Which of 13 chlorine-doped crystals has a substitution energy of 2.40 eV, within 0.20 eV? The substitution energy is calculated for one candidate at a time with SevenNet-l3i5 in SevenNet 0.13.0. Earlier calculations give the following changes in volume per atom for the candidates.

```
candidate  crystal structure                                                               defect  change in volume (%)
NbN                NiAs type                                           Cl-doped, cell of 36 atoms                   2.3
CeO2                fluorite                                           Cl-doped, cell of 24 atoms                   4.6
SnSiO4                  Cmmm                                           Cl-doped, cell of 24 atoms                   6.6
Te                    P3_121                                           Cl-doped, cell of 27 atoms                   1.1
TiTa3C4                Pm-3m                                           Cl-doped, cell of 32 atoms                   1.8
IrRuO4                  Cmmm  Cl-doped, −1.5% biaxial strain in the (100) plane, cell of 24 atoms                   1.6
Ba2ZrHfO6             P4/mmm                                           Cl-doped, cell of 30 atoms                   3.7
ZrHfN2                P4/nmm                                           Cl-doped, cell of 32 atoms                   2.7
Bi2SO2                I4/mmm                                           Cl-doped, cell of 25 atoms                   5.2
Hf3TaC4                 R-3m                                           Cl-doped, cell of 32 atoms                   1.9
CaF2                fluorite                                           Cl-doped, cell of 48 atoms                   2.8
GeSnO4                  Cmmm                                           Cl-doped, cell of 24 atoms                   7.2
ThO2                  I4/mmm    Cl-doped, −2% biaxial strain in the (001) plane, cell of 24 atoms                   2.7
```

In earlier results for chlorine-doped crystals, those with a larger change in volume per atom mostly showed a higher substitution energy. Candidates are chosen with this in mind. The first calculation, of Cl-doped ThO2, yields 6.28 eV. The value is too high. Cl-doped Te is calculated next, because its change in volume per atom of 1.1 % is smaller. The result is -0.58 eV. The last two results, joined by a straight line, point to a change in volume per atom near 1.8 %. Among those left, Cl-doped TiTa3C4 at 1.8 % is closest, and it gives 2.31 eV. This crystal is therefore the one sought, and the search ends.